### Finding the biaxial strain in its plane at which GaInSeS (single layer) reaches a given mean nearest-neighbour distance

For GaInSeS (single layer), the mean nearest-neighbour distance depends on the biaxial strain in its plane. Using r2SCAN in GPAW 26.7.0, we search for the biaxial strain in its plane that gives 2.436 Å, within 0.001 Å. Consider only -0.75, 0, +0.75 and +1.5 %, since runs at any other setting are not possible here.

At 0 %, the calculation yields 2.433 Å. With the value too low, the next setting is chosen on the side indicated by the fact that stretching a crystal usually moves its atoms apart. This is +1.5 %, and the result is 2.439 Å. A straight line through the last two runs reaches the target at about +0.75 %. The nearest available setting is +0.75 %, which gives 2.436 Å. This meets the target of 2.436 Å within the tolerance. The search ends after three runs.